# Tuning the lattice parameter a of ZnAlGaSe4 (I-4) by varying the pressure

The question was at which pressure ZnAlGaSe4 (I-4) would have a lattice parameter a of 5.428 Å, to within 0.004 Å. Calculations with LDA in VASP 6.6.1 were used to answer it. Runs were possible only at the settings 0, 0.5, 1 and 2 GPa, so the calculations were limited to these values.

The first run, at 0 GPa, gave 5.445 Å.

At this point the value was too high. From physics, pressure usually shortens the lattice parameters. Following this, 0.5 GPa was run next and gave 5.425 Å. This met the target of 5.428 Å within the tolerance, so the search was complete.